The question addressed is at which pressure the mean nearest-neighbour distance of NaMo6Se8 (R-3) comes to 2.5263 Å, within 0.0020 Å. It is answered with PBEsol calculations in VASP. No settings other than 0, 2, 4 and 8 GPa can be used for runs.

The initial calculation is performed at 0 GPa and yields 2.5364 Å. The value obtained so far is too high. Since pressure usually brings the atoms closer together, 2 GPa was run next, and 2.5255 Å was obtained. This lies within the tolerance of the target, and the search is stopped here. An interpolation between the runs gives about 1.85 GPa for exactly 2.5263 Å.